## The share of Te replaced by S needed for a set refractive index of SrTe (rock salt)

Runs with PBEsol in Quantum ESPRESSO 7.5 are to find the share of Te replaced by S at which the refractive index of SrTe (rock salt) is 2.363, within 0.010. Runs are possible only at 0, 25, 50, 75 and 100 %.

Start at 100 %, giving 2.200. Too low at the first run, which used the outermost setting. The next run therefore uses 50 % and gives 2.368. This lies within tolerance. No further runs are needed. An interpolation between runs puts exactly 2.363 at about 51.5 %.